Among 10 crystals of space group P-4m2, which one reaches a band gap of 0.527 eV, within 0.100 eV? Calculations with PW91 in GPAW 26.7.0 go through them one at a time.

The table below shows each candidate's mean nearest-neighbour distance, as found in earlier calculations.

| candidate | mean nearest-neighbour distance (Å) |
|---|---|
| GaAlN2 | 1.9290 |
| Si3Ge | 2.3879 |
| GaAlAs2 | 2.4834 |
| V2Co2SiSn | 2.4145 |
| GaAlSb2 | 2.6883 |
| GaAlP2 | 2.3864 |
| Zr3HfSe8 | 2.6881 |
| GaInAs2 | 2.5535 |
| In2AsP | 2.6098 |
| Mg2SeS | 2.5064 |

For crystals of space group P-4m2, earlier data suggest the mean nearest-neighbour distance and the band gap mostly move in opposite directions: a larger mean nearest-neighbour distance usually means a smaller band gap. This steers the search.

First up is GaInAs2, which gives 0.000 eV.

That is too low, so a crystal with a smaller mean nearest-neighbour distance is next: V2Co2SiSn, whose mean nearest-neighbour distance is 2.4145 Å. It gives 0.533 eV.

That is a match, which ends the search after two runs.